We sought the strain along [111] under uniaxial stress at which the volume per atom of In4As3P (P-43m) reaches 27.75 Å³, within 0.02 Å³, using PBEsol calculations in VASP 6.6.1. Runs can be carried out only at -0.8, 0, +0.8 and +1.6 %, with no intermediate settings.

At 0 %, the initial run returns 27.53 Å³. It is known that stretching a crystal usually gives it more volume. As the value reached so far is too low, the search moves to the side this points to, where +0.8 % gives 27.64 Å³. The linear estimate based on the last two runs is about +1.60 %, and the closest setting that can be used, +1.6 %, gives 27.76 Å³. This agrees with the target of 27.75 Å³ within the tolerance, and the search therefore ends here.